**The lattice parameter a of Sr2MgWO6 (I4/m) and the pressure that delivers it**

Our target is a lattice parameter a of 5.40 Å for Sr2MgWO6 (I4/m), within 0.01 Å, and the setting to vary is the pressure. Each run is a PBE calculation in VASP. Any answer has to come from a short list, since runs are available at 0, 5, 10 and 20 GPa and nowhere in between.

A first calculation at 5 GPa comes out at 5.56 Å. Because pressure usually shortens the lattice parameters, a value that is too high points towards 10 GPa. Running that setting yields 5.50 Å. Drawing a straight line through the two most recent results puts the target near 18.3 GPa. We run at 20 GPa, the closest setting on offer, and get 5.40 Å. That lies within the tolerance, and no further runs are needed.